# A crystal with a chosen density among crystals that contain magnesium

The question was which of 11 crystals that contain magnesium comes to a density of 5.80 g/cm³, within 0.06 g/cm³. I calculated the density one candidate at a time with rigid-ion Morse in LAMMPS 22 Jul 2025.

The table below lists the mean atomic mass of each candidate, which was already known.

<table>
<tr><th>candidate</th><th>structure</th><th>mean atomic mass (u)</th></tr>
<tr><td>Mg2ZnO3</td><td>I4/mmm</td><td>27.0</td></tr>
<tr><td>Mg2SiO4</td><td>Imma</td><td>20.1</td></tr>
<tr><td>MgAl2O4</td><td>I4/mmm</td><td>20.3</td></tr>
<tr><td>Mg2Zn2SiGeO8</td><td>Imm2</td><td>29.1</td></tr>
<tr><td>Mg3ZnO4</td><td>P-43m</td><td>25.3</td></tr>
<tr><td>Mg2Zn2SiSnO8</td><td>C2/m</td><td>32.4</td></tr>
<tr><td>Mg2ZrTi3O10</td><td>Cm</td><td>27.7</td></tr>
<tr><td>MgTiO3</td><td>cubic perovskite</td><td>24.0</td></tr>
<tr><td>MgCu2SiO4</td><td>P-3m1</td><td>30.4</td></tr>
<tr><td>MgZnSn4O10</td><td>Amm2</td><td>45.3</td></tr>
<tr><td>MgZnO2</td><td>Pmc2_1</td><td>30.4</td></tr>
</table>

For crystals that contain magnesium, earlier results show the mean atomic mass and density mostly rise together: where the mean atomic mass is higher, the density is mostly higher as well. That guided the choice.

To begin with I took Mg2SiO4, which gave 3.38 g/cm³.

Since the result was below the target, I moved to Mg2Zn2SiSnO8, with a higher mean atomic mass of 32.4 u, and got 5.03 g/cm³.

Being too low, the result pointed to a crystal with a higher mean atomic mass. That was MgZnSn4O10, at 45.3 u, with a result of 5.81 g/cm³.

That makes this crystal the one being looked for, and the search stops here.